Finding a crystal with a chosen minimum direct gap among crystals of space group C2/c that contain oxygen

This section searches 14 crystals of space group C2/c that contain oxygen for a minimum direct gap of 4.63 eV within 0.06 eV. Each candidate is calculated in turn with r2SCAN in VASP.

The mean atomic mass of each candidate is already known and appears in the following table.

```json
[
  {"candidate": "ScTaO4", "mean atomic mass (u)": 48.32},
  {"candidate": "CaGe2O5", "mean atomic mass (u)": 33.17},
  {"candidate": "CdSi2SnO6", "mean atomic mass (u)": 38.33},
  {"candidate": "LiNbO3", "mean atomic mass (u)": 29.57},
  {"candidate": "NaCaBO3", "mean atomic mass (u)": 20.31},
  {"candidate": "Si2GeO6", "mean atomic mass (u)": 24.98},
  {"candidate": "NbPO5", "mean atomic mass (u)": 29.12},
  {"candidate": "ScAlO3", "mean atomic mass (u)": 23.99},
  {"candidate": "Al4CdO7", "mean atomic mass (u)": 27.69},
  {"candidate": "GaCuW2O8", "mean atomic mass (u)": 52.41},
  {"candidate": "ZnSi2SnO6", "mean atomic mass (u)": 33.63},
  {"candidate": "MgZnSi2O6", "mean atomic mass (u)": 24.18},
  {"candidate": "Si2SnO6", "mean atomic mass (u)": 30.10},
  {"candidate": "Ge2SnO6", "mean atomic mass (u)": 40.00}
]
```

The choice follows a trend from earlier results for crystals of space group C2/c that contain oxygen: where the mean atomic mass is higher, the minimum direct gap is mostly smaller.

The search starts at ZnSi2SnO6, whose minimum direct gap is 3.68 eV. The value falls short of the target, so we move to MgZnSi2O6, whose mean atomic mass of 24.18 u is lower. It gives 4.87 eV. A straight line through the last two results crosses the target at a mean atomic mass near 26.09 u. We therefore calculate Si2GeO6, whose mean atomic mass of 24.98 u is closest, and get 4.64 eV. With this value within the tolerance, the search has found its crystal after three runs.